Which of the crystals that contain gallium has the wanted extinction coefficient at 589 nm

The aim is to find, among 10 crystals that contain gallium, one whose extinction coefficient at 589 nm is 0.731 within 0.070. Candidates are done one at a time, with PBEsol in VASP 6.6.1. Earlier calculations provide the band gap of every candidate. The table shows them.

| candidate | band gap (eV) |
|---|---|
| GdGaO3 (cubic perovskite) | 1.703 |
| Ga3InS6 (P1) | 1.778 |
| GaInAu2S4 (I-42m) | 0.000 |
| ScGa3N4 (P-43m) | 2.359 |
| GaIr (Pnma) | 0.000 |
| GaCd2AgO4 (Ama2) | 0.000 |
| AlGaTeS2 (Imm2) | 1.919 |
| Al3GaTe2Se2S2 (P1) | 1.771 |
| Sc3Ga5N8 (I-4m2) | 2.103 |
| GaInSbAs (P2) | 0.000 |

Earlier results for crystals that contain gallium show that a larger band gap mostly goes with a lower extinction coefficient at 589 nm. This guides the choice among the candidates.

1. The first candidate is GdGaO3. Its extinction coefficient at 589 nm comes out at 0.297.
2. That is too low. The next candidate has a smaller band gap. It is GaInAu2S4, at 0.000 eV, and it gives 0.737.

This crystal matches the target. The search ends after two runs.